### Matching a required volume per atom within a set of crystals of three elements

Search over 10 crystals of three elements for a volume per atom of 20.467 Å³, to within 0.700 Å³. Calculations: r2SCAN in the unnamed plane-wave code, one crystal at a time. Before starting, the mean atomic mass of each crystal is available, as follows.

\begin{tabular}{lrr}
\hline
candidate & structure & mean atomic mass (u) \\
\hline
MgCdTe2 & Cm & 97.98 \\
ZrCoP2 & P4/nmm & 53.03 \\
TbYGa4 & P6/mmm & 87.79 \\
HfZn3Al3 & R-3m & 65.08 \\
HfInCu2 & Heusler & 105.10 \\
Rb3Cr2Cl9 & P6\_3/mmc & 48.53 \\
Ru6MoSi6 & P6/mmm & 66.99 \\
Ni2BC & C2/m & 35.05 \\
SrCuO2 & Cmcm & 45.79 \\
TaMo3C4 & Pm-3m & 64.61 \\
\hline
\end{tabular}

Earlier results for crystals of three elements show that those with a higher mean atomic mass mostly have a larger volume per atom. Used this to choose the next candidate.

1. For TaMo3C4, taken first, the calculated volume per atom is 10.556 Å³.
2. That is below the target. Moved to a higher mean atomic mass with MgCdTe2, at 97.98 u. Result: 34.504 Å³.
3. Since the last result is too high, tried HfZn3Al3 (a lower mean atomic mass, 65.08 u) and got 17.875 Å³.
4. From a linear estimate the target should lie at a mean atomic mass of about 70.21 u. The nearest candidate still untried is Ru6MoSi6, at 66.99 u, which gives 14.032 Å³.
5. The result for Ru6MoSi6 runs counter to the rule and away from the target, which shows the mean atomic mass is not all that matters. The search goes on. Since the last result is too low, tried TbYGa4 (a higher mean atomic mass, 87.79 u) and got 20.923 Å³.

This is the crystal sought (target 20.467 Å³). Search stopped after five runs.